I looked for the biaxial strain in the (0001) plane at which the density of AlGa5P6 (P3m1) hits 3.746 g/cm³ (tolerance 0.006 g/cm³), using PET-OMat-S in UPET. Runs are only available at -1, -0.5, 0, +0.5 and +1 %.

A first run at +1 % gives 3.656 g/cm³.

The value is too low, and since stretching a crystal usually lowers its density, the next run uses +0.5 %. It gives 3.686 g/cm³.

A straight line through the last two runs reaches the target at about −0.50 %. The nearest available setting is −0.5 %, which gives 3.747 g/cm³.

This is within the tolerance, and the search is done.